Co3S4 (Fd-3m): choosing the share of Co replaced by Cu to reach a given density

This section determines the share of Co replaced by Cu at which Co3S4 (Fd-3m) has a density of 5.29 g/cm³, to within 0.03 g/cm³, using PBEsol calculations in VASP 6.6.1. I could run the calculations only at the following settings: 0, 33.3, 66.7, 83.3 and 100 %.

My first calculation was made at 33.3 % and gave 5.06 g/cm³. The value was too low. Since one run alone does not indicate the direction, a second run followed at 0 %, giving 5.29 g/cm³. This falls within the tolerance, and the search was complete.